This section traces a search for the pressure at which the mean nearest-neighbour distance of AlNi (CsCl type) equals 2.448 Å, within 0.003 Å, based on MEAM calculations performed in LAMMPS 22 Jul 2025. Calculations are available only at the following settings: 0, 4, 8 and 12 GPa.

The search opens with a run at 12 GPa, which gives 2.438 Å.

The current value is too low, and the physics offers a clear guide here: pressure usually brings the atoms closer together. Following this, the search turns to 8 GPa, where the value is 2.454 Å. The settings 8 GPa and 12 GPa are neighbours in the available range, and the target of 2.448 Å lies between their results, yet neither result falls within the tolerance. The closest is 8 GPa, with 2.454 Å. A straight line between the two results would reach the target at about 9.5 GPa.